### VSe (Cmcm): the band gap as a function of the strain along [010] under uniaxial stress

At which strain along [010] under uniaxial stress does the band gap of VSe (Cmcm) reach 1.772 eV, within 0.004 eV? Calculations with LDA+U in VASP are used to find out. The crystal structures were relaxed beforehand with PBEsol. Calculations are available only at -1.5, 0, +1.5 and +3 %.

At +3 %, the starting point, the result is 1.685 eV.

A value too low at the extreme setting leaves settings on one side only. Of these, +1.5 % comes next. Its result is 1.711 eV.

By a linear estimate from the two most recent runs, the target lies at about -2.0 %. At -1.5 %, the nearest available setting, the result is 1.772 eV.

The target was 1.772 eV. This result is within the tolerance, so no further run is needed.

The runs described above are listed below in the order in which they were made.

| strain (%) | band gap (eV) |
|---|---|
| 3 | 1.685 |
| 1.5 | 1.711 |
| -1.5 | 1.772 |